Data on SrZrCo2O6 (P4/mmm): volume per atom versus pressure

The search described below seeks the pressure at which SrZrCo2O6 (P4/mmm) has a volume per atom of 10.008 Å³, within 0.020 Å³, with every run done with PBEsol in GPAW 26.7.0. Runs are available at 0, 3, 6, 9 and 12 GPa and at no other settings, which means the setting in question can only be one of these.

The initial run is made at 9 GPa and gives 9.646 Å³. It is known that pressure lowers the volume per atom. With the current value too low, this pointed the search toward 3 GPa, and the run there gave 9.883 Å³.

A linear estimate from the last two results places the target near -0.2 GPa. The closest setting available is 0 GPa, where the value is 10.015 Å³. The result is within the tolerance of the target, which concludes the search.